Objective: the share of S replaced by Se at which PtS (P4_2/m) has a mean nearest-neighbour distance of 2.404 Å, to within 0.004 Å. Method: GFN1-xTB as implemented in tblite. Calculations are available only at the following settings: 0, 12.5, 50 and 100 %.

The first setting, 12.5 %, yields 2.367 Å. This is below the target. A second run at 100 % establishes the direction and gives 2.453 Å. A linear fit to the two most recent results places the target near 50 %. At 50 %, the nearest setting available, the result is 2.402 Å. This lies within the tolerance, and the search ends.

All runs described above are listed below in the order performed.

```
share replaced (%)  mean nearest-neighbour distance (Å)
12.5                                              2.367
100                                               2.453
50                                                2.402
```